Target minimum direct gap of MgSe (rock salt) and the corresponding biaxial strain in the (001) plane

A minimum direct gap of 2.36 eV, within 0.02 eV, was sought for MgSe (rock salt) by varying the biaxial strain in the (001) plane. All runs were performed with PBEsol in Quantum ESPRESSO. Only the values -1.2, 0, +1.2 and +2.4 % can be sampled in the calculations.

The search was begun at 0 %, where 2.50 eV was obtained. The result exceeds the target. Since one run cannot indicate the direction, a further run was made at +2.4 %, which yielded 2.22 eV.

By a linear estimate, the target is reached at about +1.2 %. The run at the nearest setting, +1.2 %, yielded 2.36 eV. This lies within the tolerance, and the search was ended after three runs.